Candidates: 11 crystals of space group P3m1. Wanted: a minimum direct gap of 1.407 eV, tolerance 0.100 eV. The minimum direct gap is computed candidate by candidate with LDA in GPAW 26.7.0.

For each candidate, the volume per atom is already known from earlier calculations. The values are:

```
candidate   volume per atom (Å³)
Zn3BeTe4                   25.35
GaInSe2                    25.42
Al2GaP3                    20.09
ZnBeS2                     16.17
Mo2Te3Se                   22.57
ScAlN2                     11.88
Ga2InN3                    12.60
Ge2SnTe2Se                 25.46
W2SeS3                     17.63
SiC2                        8.72
Zn2SeS                     19.92
```

Guide for this search: among crystals of space group P3m1, those with a larger volume per atom mostly have a smaller minimum direct gap. This comes from earlier results.

The first candidate is Ge2SnTe2Se. Its minimum direct gap comes out as 0.307 eV.

That is too low. Next comes a crystal with a smaller volume per atom: Zn2SeS, at 19.92 Å³. It gives 1.469 eV.

This is the crystal that was looked for. The search ends here.